## Finding the strain along [001] under uniaxial stress that gives AlInP2 (P-4m2) the wanted electronic permittivity

For AlInP2 (P-4m2), we search for the strain along [001] under uniaxial stress that gives an electronic permittivity of 9.642 within 0.005, calculating each setting with PBEsol in VASP. Keep in mind that calculations are available only at 0, +1, +2 and +3 %, so the answer has to be one of these settings.

At 0 %, the first calculation yields 9.543. A value that is too low at an extreme setting leaves only one direction open. Accordingly, +1 % was examined next, and it gave 9.563.

Not far enough yet. A run further along, at +2 %, yields 9.596. Drawing a straight line through the last two results, we expect the target at about +3.4 %. The nearest setting we can use is +3 %, and it gives 9.642. The target is met within the tolerance, and the search is complete.